The question was at which strain along [0001] under uniaxial stress the transverse strain of Sc2AlN3 (P-3m1) reaches 0.158 %, within 0.030 %. I answered it with PBEsol calculations in VASP. Runs are possible at -1.6, -0.8, +0.8 and +1.6 % and at no setting in between.

I started at +1.6 %, which gave −0.255 %.

With the current value too low, and given that a crystal that is stretched in one direction usually shrinks across it, the sensible next step was +0.8 %. It produced −0.132 %.

From a linear estimate through the last two runs, the target should be at about −1.09 %. At −0.8 %, the nearest available setting, the result was 0.141 %.

With that, the target of 0.158 % is met within the tolerance, and the search is done.